**Choice of pressure to reach a specified density for Ba3ZrTi2O9 (Pmm2)**

Using VASP 6.6.1 with r2SCAN, a series of runs is made to locate the pressure at which the density of Ba3ZrTi2O9 (Pmm2) matches 6.136 g/cm³ to within 0.010 g/cm³. Runs may be carried out at 0, 1.5, 3 and 6 GPa, and at no other settings.

At 0 GPa, the starting point, the result is 6.012 g/cm³. The value so far is too low. Since pressure raises the density, the next setting lies on the side this indicates, and 3 GPa gives 6.133 g/cm³. With this the target of 6.136 g/cm³ is met to within tolerance, and no further runs are needed.